Screening of crystals with the rutile structure by lattice parameter a

Using PET-MAD-S 1.6+D3(BJ) in UPET, the lattice parameter a of 8 crystals with the rutile structure is calculated one candidate at a time until one lies within 0.07 Å of 4.56 Å.

The table below gives the known mean atomic mass of every candidate.

| candidate | mean atomic mass (u) |
|---|---|
| SnO2 | 50.24 |
| RuSn2 | 112.83 |
| GeO2 | 34.88 |
| HfO2 | 70.16 |
| CS2 | 25.38 |
| MgF2 | 20.77 |
| SrF2 | 41.87 |
| MgBr2 | 61.37 |

Earlier results for crystals with the rutile structure show that those with a higher mean atomic mass mostly have a larger lattice parameter a. This trend guides the choice of candidates.

The first candidate is HfO2, with a lattice parameter a of 4.81 Å. The value is too high, so we turn to MgBr2, whose mean atomic mass is lower at 61.37 u. Its result is 6.32 Å. MgBr2 does not follow the expected trend: its result moved away from the target. Other factors besides the mean atomic mass matter, and further candidates are calculated. Being above the target, this calls for a lower mean atomic mass. MgF2, at 20.77 u, gives 4.60 Å. This crystal meets the target of 4.56 Å within the tolerance, and the search stops.